The aim is to find the pressure at which the lattice parameter c of Si3GeO8 (P3) reaches 8.697 Å, within 0.003 Å. This is determined with r2SCAN calculations in VASP. Runs are available at 0, 1.5, 3 and 6 GPa and at no intermediate or further settings.

The first run, at 6 GPa, gives 8.668 Å. It is known that pressure usually shortens the lattice parameters. With the current value too low, this points to 3 GPa as the next setting. The run gave 8.698 Å. This meets the target within the tolerance. The search stops here, with two runs made in total.